Target: an ionisation energy of 7.477 eV for MnCdCl4 (single layer), within 0.006 eV. I vary the biaxial strain in its plane and calculate with PBEsol+U, using VASP 6.6.1. Runs are possible at 0, +1.2, +2.4 and +3.6 % only.

First run, at 0 %: 7.364 eV.

Since the first run sat at an extreme setting and gave too low a value, only one direction is left to search. The next run used +2.4 %. It gave 7.443 eV.

From a straight line through the last two runs: about +3.4 %. Next run at +3.6 %, the closest I can use. Result: 7.479 eV.

That meets the target of 7.477 eV, and I end the search.